Band gap of AlB3N4 (Imm2) as a function of pressure

Task: find the pressure that brings the band gap of AlB3N4 (Imm2) to 2.746 eV (tolerance 0.020 eV). Method: r2SCAN+D3(BJ), program: VASP. Only the following settings are available for calculation: 0, 1.5, 3 and 4.5 GPa.

Starting at 0 GPa gives 2.941 eV.

The first run used a setting at one end of the range, and its value was too high. Only settings on one side remain, so the next run uses 1.5 GPa. It gives 2.752 eV. This meets the target: at 1.5 GPa, the value is 2.752 eV. The search took two runs.